Here the target is an elastic constant C33 of 71 GPa, within 2 GPa. There are 10 crystals that contain iodine to choose from. We work through them one at a time with MACE-MPA-0 in MACE 0.3.16.

The table shows the mean nearest-neighbour distance for every candidate, taken from earlier calculations.

| candidate | structure | mean nearest-neighbour distance (Å) |
|---|---|---|
| MgScSe2I | I-4m2 | 2.69 |
| Cs2AuBiI6 | P4/mmm | 3.26 |
| CsLiI2 | P-3m1 | 3.33 |
| CsNaI2 | P-3m1 | 3.49 |
| CsTlI2 | P4/mmm | 3.83 |
| Cd2AsI | P-6m2 | 2.96 |
| Pt2IN | P-4m2 | 2.23 |
| Cs6I4O | R-3c | 3.28 |
| NaNdBiI | P4/mmm | 3.24 |
| SrPI | I4mm | 2.73 |

We use a rule from earlier results for crystals that contain iodine. A larger mean nearest-neighbour distance usually comes with a lower elastic constant C33. This guides the choice.

The first candidate is Pt2IN. Its elastic constant C33 comes out at 139 GPa. Too high. The next candidate should have a larger mean nearest-neighbour distance. We take Cd2AsI (2.96 Å), which gives 70 GPa. The search ends with Cd2AsI, at 70 GPa, after two runs.